Screening of crystals of two elements for a target volume per atom

I wanted to find out which of 9 crystals of two elements had a volume per atom of 11.397 Å³, within 0.300 Å³. The candidates were calculated one at a time with MACE-MPA-0 in MACE. The following table lists the candidates with their mean atomic mass, which did not need to be calculated.

```
candidate          mean atomic mass (u)
InN (zinc blende)                  64.4
RuRe (CsCl type)                  143.6
CuO (wurtzite)                     39.8
DyAs (rock salt)                  118.7
Zn3N2 (I4/mmm)                     44.8
Cu2Pt (Immm)                      107.4
Mg2Pt (P6_222)                     81.2
Fe7Ni2 (P-31m)                     56.5
LaN2 (I4/mmm)                      55.6
```

Among crystals of two elements, a higher mean atomic mass had mostly come with a larger volume per atom in earlier results, so this trend was followed when picking candidates. The first calculation was for Fe7Ni2, and the result was 11.700 Å³. Since the result was above the target, I moved to a lower mean atomic mass and took Zn3N2 (44.8 u). This gave 11.972 Å³. The result for Zn3N2 did not follow the rule of thumb and moved away from the target. Other factors besides the mean atomic mass must have played a part, and the search went on. Since the result was above the target, I moved to a lower mean atomic mass and took CuO (39.8 u). This gave 11.543 Å³. This was the crystal that was being looked for, so the search ended.